We look for the share of Co replaced by Pd at which the mean nearest-neighbour distance of TiV3Co4Si4 (Pm) reaches 2.3761 Å, within 0.0030 Å, and answer this with SevenNet-l3i5 calculations in SevenNet 0.13.0. We restrict the search to 0, 25, 50, 75 and 100 %, since the setup allows runs at these settings only.

We begin with a run at 100 %, which gives 2.4440 Å. At the outermost setting the first run gives a value that is too high. The remaining candidates all lie on one side, and the next run, with 50 %, gives 2.3741 Å.

The value is close enough to 2.3761 Å, so no further runs follow. If we interpolate between the runs, exactly 2.3761 Å falls at about 51.4 %.